Finding the pressure that gives Si3GeSnC3 (P3m1) the wanted mean nearest-neighbour distance

Question: at which pressure does Si3GeSnC3 (P3m1) reach a mean nearest-neighbour distance of 1.9875 Å, to within 0.0020 Å? The answer comes from SevenNet-l3i5 calculations run in SevenNet. Keep in mind that results exist only at 0, 3, 6, 9 and 12 GPa.

The search begins at 3 GPa, with a result of 1.9766 Å. So far the result is too low. We know that pressure usually brings the atoms closer together, so the search moves to 0 GPa. That run gives 1.9870 Å. That result is within the tolerance, which ends the search.